Target: a formation energy of -1.75 eV/atom, within 0.08 eV/atom. Candidates: 13 crystals of space group Fm-3m. Method: PBE in ABINIT, one calculation at a time.

For each candidate the mean atomic mass is available in advance:

| candidate | mean atomic mass (u) |
|---|---|
| TaV3 | 83.44 |
| K2TeBr6 | 76.14 |
| GaPb3 | 172.83 |
| K2SnCl6 | 45.51 |
| ZrSnPb2O6 | 72.03 |
| VWCl2F6 | 41.97 |
| K2WBr6 | 82.38 |
| K3Bi | 81.57 |
| Ba2SbPO6 | 52.34 |
| Ti3Ta | 81.14 |
| K2ReCl6 | 53.01 |
| VMoCl2F6 | 33.18 |
| Sr2TiSnO6 | 43.78 |

Earlier results for crystals of space group Fm-3m show a trend. Those with a higher mean atomic mass mostly have a higher formation energy. This guides the choice.

The first candidate is TaV3. Its formation energy comes out at 0.04 eV/atom. Since the result is too high, the next candidate has a lower mean atomic mass. This is VMoCl2F6, with 33.18 u. Its result: -1.75 eV/atom. This is the crystal that was sought.